Using HSE03 in VASP, I calculated the band gap for one candidate at a time, to find which of 13 crystals that contain oxygen reaches 6.27 eV within 0.20 eV. Before these calculations, the structures were relaxed with PBEsol. The mean atomic mass is already known for every candidate and is listed below:

| candidate | structure | mean atomic mass (u) |
|---|---|---|
| ZrSi4GeO12 | C222 | 26 |
| V3WO8 | P2/m | 39 |
| Si4GeSnO12 | C2 | 28 |
| La2Si3N4O3 | P-42_1m | 39 |
| TiGeO4 | P-3m1 | 31 |
| Al3InO6 | R-3 | 29 |
| ZnSiO3 | R-3 | 28 |
| PbSb2O6 | P-31m | 61 |
| Y2SeO2 | P-3m1 | 58 |
| HfSiO4 | F-43m | 45 |
| SnO2 | P1 | 50 |
| NaInO2 | R-3m | 42 |
| KHfTiBiO6 | F-43m | 57 |

Earlier results for crystals that contain oxygen show that those with a higher mean atomic mass mostly have a smaller band gap. I used this to guide the choice of candidates. Starting with Y2SeO2, I obtained a band gap of 2.97 eV. Since this falls short of the target, I turned to a crystal with a lower mean atomic mass, namely TiGeO4 (31 u), and obtained 4.36 eV. This value is too low. A lower mean atomic mass was called for, so I chose Si4GeSnO12, at 28 u, which gave 5.29 eV. As the value was too low, I moved to ZrSi4GeO12, whose mean atomic mass of 26 u is lower. It gave 6.16 eV. This is the crystal I was looking for, so the search ends here.